**Search of crystals of space group R-3m for a wanted minimum direct gap**

The question is which of 11 crystals of space group R-3m has a minimum direct gap of 1.37 eV, within 0.20 eV. The minimum direct gap is calculated with mBJ in VASP 6.6.1, one candidate at a time. Structures came from an earlier relaxation with LDA. Below is the mean atomic mass of each candidate, which is known in advance.

| candidate | mean atomic mass (u) |
|---|---|
| NaScO2 | 25 |
| ScTlO2 | 70 |
| LiAlTe2 | 72 |
| RbScO2 | 41 |
| AlAgO2 | 42 |
| KScO2 | 29 |
| Sr3P2O8 | 35 |
| LiAlS2 | 25 |
| ScAgO2 | 46 |
| LiAlSe2 | 48 |
| LiGaO2 | 27 |

Earlier results for crystals of space group R-3m show that those with a higher mean atomic mass mostly have a smaller minimum direct gap, which helps guide the choice. I began with LiAlTe2 and got a minimum direct gap of 1.14 eV. Since the result is below the target, I picked ScTlO2, with a lower mean atomic mass of 70 u, and got 1.45 eV. With that, the search is over, since this crystal meets the target within tolerance.